### A screen of crystals of space group P4/mmm for a chosen elastic constant C11

Among 9 crystals of space group P4/mmm, we searched for one with an elastic constant C11 of 603.90 GPa, within 10.00 GPa, calculating the elastic constant C11 with PBEsol in the unnamed code for one candidate at a time. Earlier calculations had provided the mean nearest-neighbour distance for every candidate, as summarised in the following table.

| candidate | mean nearest-neighbour distance (Å) |
|---|---|
| HfTiB2 | 2.3224 |
| ZrCrN2 | 2.1775 |
| Ti4Al5Ag | 2.8030 |
| NiPd | 2.5913 |
| In2CoNi | 2.6745 |
| Ba2ZrGeO6 | 2.1338 |
| TaNbV2C4 | 2.1418 |
| Fe5Ni4Pt | 2.4879 |
| Al3CuRu2 | 2.5417 |

Candidates were chosen according to earlier findings for crystals of space group P4/mmm, in which a larger mean nearest-neighbour distance mostly accompanied a lower elastic constant C11.

1. The search started with Fe5Ni4Pt and obtained 420.37 GPa.
2. This result was too low, so a crystal with a smaller mean nearest-neighbour distance was taken next: TaNbV2C4, with 2.1418 Å, gave 609.04 GPa.

This crystal was therefore identified as the one sought, and the search ended after two runs.